The question is at which pressure the maximum atomic spin moment of PrO2 (fluorite) reaches 1.446 μB, within 0.004 μB, and PBEsol+U calculations in the unnamed plane-wave code are used to find it. We can run the calculation at 0, 4, 8 and 12 GPa and at no other setting.

At 0 GPa, the first result is 1.504 μB. The first run used the setting at the very end of the range, and its result was too high, so the search continued with the settings on the only side left, beginning with 4 GPa. It gave 1.473 μB. From a straight line through the last two runs, the target should be met at around 7.5 GPa. The closest setting is 8 GPa, and it gives 1.445 μB. That is within the tolerance of the target, so the search stops here.